### Finding the strain along [0001] under uniaxial stress that gives LaAl2Ge2 (P-3m1) a target Drude plasma energy

The Drude plasma energy of LaAl2Ge2 (P-3m1) depends on the strain along [0001] under uniaxial stress. Which strain along [0001] under uniaxial stress gives 4.436 eV, within 0.006 eV? r2SCAN calculations in the unnamed code are used to find out. Runs are available only at -2, -1, 0, +1 and +2 %.

The first run is at 0 %. It gives 4.380 eV. The value is below the target. With one run the direction is not known, so the second run is at −1 %. Result: 4.410 eV. A linear estimate from the last two runs puts the target at about −1.9 %. The next run is at −2 %, the nearest setting. Result: 4.436 eV. This is within the tolerance. The search ends.